Goal: find the biaxial strain in the (0001) plane at which PbSbAsO6 (P312) has a volume per atom of 13.187 Å³ (±0.030 Å³). All runs used LDA in VASP. Runs are only available at -2.4, -1.2, 0, +1.2 and +2.4 %.

I started at 0 % and got 13.312 Å³.

So far the result is too high. Because stretching a crystal usually gives it more volume, the setting moves to -2.4 %, which gives 13.033 Å³.

Drawing a straight line through the last two results gives about -1.1 %. At -1.2 %, the closest setting, the result is 13.174 Å³.

That meets the target of 13.187 Å³ within the tolerance, so no further runs are needed.

The runs described above, in order:

```
strain (%)  volume per atom (Å³)
0                         13.312
-2.4                      13.033
-1.2                      13.174
```